**How the minimum direct gap of SiC (wurtzite) depends on biaxial strain in the (10-10) plane**

The question is at which biaxial strain in the (10-10) plane the minimum direct gap of SiC (wurtzite) reaches 3.795 eV, within 0.010 eV. I answered it with PBE calculations in CP2K 2026.2. I can only run it at 0, +1.5, +3 and +4.5 %.

At 0 %, the first result is 3.991 eV. Since the first run already used a setting at the end of the range, there was nowhere to go but back. Its value had been too high. I moved to +1.5 %. That run gives 3.927 eV. The linear estimate from the last two runs is about +4.6 %. I used +4.5 %, the closest setting, and got 3.799 eV. This is close enough to 3.795 eV. The search ends after three runs.